## Strain along [001] under uniaxial stress as a route to a target volume per atom in WO3 (P4/ncc)

The aim is to find the strain along [001] under uniaxial stress at which WO3 (P4/ncc) has a volume per atom of 13.59 Å³, within 0.01 Å³. Each run is a PET-OMAD-S calculation in UPET. Only -1.5, -0.75, 0, +0.75 and +1.5 % are possible as settings for the runs.

The search starts at 0 %. The result is 13.69 Å³.

The current result is too high, and stretching a crystal usually gives it more volume. The search therefore continues with -1.5 %, which gives 13.59 Å³. This is within the tolerance. The search is complete.